### Finding the biaxial strain in the (001) plane that gives PbTiO3 (Amm2) the wanted minimum direct gap

Goal: find the biaxial strain in the (001) plane at which the minimum direct gap of PbTiO3 (Amm2) is 2.49 eV, give or take 0.01 eV. The calculations are done with PBEsol in GPAW. The crystal structures had been relaxed with PBE before these calculations. Runs can only be done at the following settings: -0.75, 0, +0.75 and +1.5 %.

The first result, at +0.75 %, is 2.47 eV.

That is too low, and from one run we cannot tell which way to go, so the second run is at +1.5 %. It gives 2.44 eV.

A linear estimate from the last two runs gives about +0.25 %. The nearest setting we can use is 0 %, and it gives 2.49 eV.

That lands within the tolerance, so we are done after three runs.